For Zr3N2O3 (Cmc2_1), the biaxial strain in the (100) plane is to be found at which the minimum direct gap comes to 2.82 eV, with a tolerance of 0.01 eV. The runs are done with PBEsol in VASP. The runs are restricted to -2, -1, 0, +1 and +2 %.

First, −1 % is tried. This gives 2.75 eV.

This is too low, and with one run it is not yet known which way to go. A second run is made at −2 %, giving 2.67 eV.

A straight line through the last two runs reaches the target at about −0.1 %. The nearest available setting, 0 %, gives 2.82 eV.

The target of 2.82 eV is reached within the tolerance. No further settings were tried.